For 9 crystals that contain carbon, the aim is to find one with a net spin moment per atom of 1.419 μB (tolerance 0.030 μB). The net spin moment per atom was obtained one candidate at a time, using LAK in VASP. All structures were relaxed with PBEsol before these calculations were carried out. The following table lists the previously calculated density of states near the Fermi level of each candidate.

```
candidate  structure  DOS within 0.2 eV of the Fermi level (states/eV per atom)
NbCrSiC          R3m                                                       0.39
VGeSnC          P3m1                                                       0.43
AlFe3C         Pm-3m                                                       0.63
Cr4AlSnC2      P-6m2                                                       0.44
ZnFe3C         Pm-3m                                                       0.68
HfCrCN        P4/mmm                                                       0.21
ZrCrCN        P4/mmm                                                       0.22
EuSiCO          P3m1                                                       0.79
ZnCo3C         Pm-3m                                                       0.46
```

Previous results on crystals that contain carbon were used as a guide. For these, a higher density of states near the Fermi level has mostly been accompanied by a larger net spin moment per atom.

A first calculation for Cr4AlSnC2 yields 0.660 μB. To bring the result up, EuSiCO was tried, having a higher density of states near the Fermi level of 0.79 states/eV per atom. It gives 1.545 μB. A linear estimate from the last two results places the target near a density of states near the Fermi level of 0.74 states/eV per atom. The closest remaining candidate is ZnFe3C, at 0.68 states/eV per atom, which gives 1.412 μB. The result lies within tolerance, so this is the crystal being searched for.